At which biaxial strain in the (001) plane does the density of La3Si2N3O4 (Immm) come to 6.738 g/cm³, within 0.004 g/cm³? We answer this with calculations using vdW-DF-cx in SIESTA. We restrict the calculations to the settings 0, +0.75, +1.5 and +2.25 %, since the setup admits no others.

We start at 0 % and obtain 6.767 g/cm³. The current value is too high. Since stretching a crystal usually lowers its density, the search moves to +1.5 %, which gives 6.710 g/cm³. A straight line through the last two runs reaches the target at about +0.76 %. The nearest available setting is +0.75 %, and it gives 6.737 g/cm³. The result meets the target of 6.738 g/cm³ within the tolerance, so the search stops here.

The following table records each run in the sequence in which it takes place.

\begin{tabular}{lr}
\hline
strain (\%) & density (g/cm³) \\
\hline
0 & 6.767 \\
1.5 & 6.710 \\
0.75 & 6.737 \\
\hline
\end{tabular}